Which of 14 crystals that contain indium has a minimum direct gap of 2.704 eV, within 0.070 eV? To find out, the minimum direct gap is calculated with G0W0@PBEsol in VASP for one candidate at a time. The crystal structures had been relaxed beforehand with PBE.

For every candidate the mean atomic mass is known in advance. The values are given below.

```
candidate     structure  mean atomic mass (u)
AlGaInP3           P3m1                  50.7
Ga3InN4            P3m1                  47.5
InBN2             P-4m2                  38.4
AlGa2In3N6         P31m                  49.6
Al2In2SbAs2P         Pm                  73.3
Y3Sc2InN6          P3m1                  46.3
AlInSbP            Pmm2                  73.6
Al2GaInN4         P-42m                  36.8
Y2ScInN4          I-4m2                  49.2
GaInO3         P6_3/mmc                  46.5
AlInP2              R3m                  50.9
InCuO2         P6_3/mmc                  52.6
GaIn3S6              R3                  60.7
AlInCu2O4         P-3m1                  41.6
```

Within crystals that contain indium, earlier results show the minimum direct gap mostly falling as the mean atomic mass rises, so that a higher mean atomic mass points to a smaller minimum direct gap. This guides the selection.

Calculated first, Y2ScInN4 has a minimum direct gap of 1.667 eV.

Being too low, the value points to a lower mean atomic mass. Accordingly, Al2GaInN4 (36.8 u) is calculated next, giving 2.685 eV.

Since this falls within the tolerance, the search is complete and this crystal is the answer.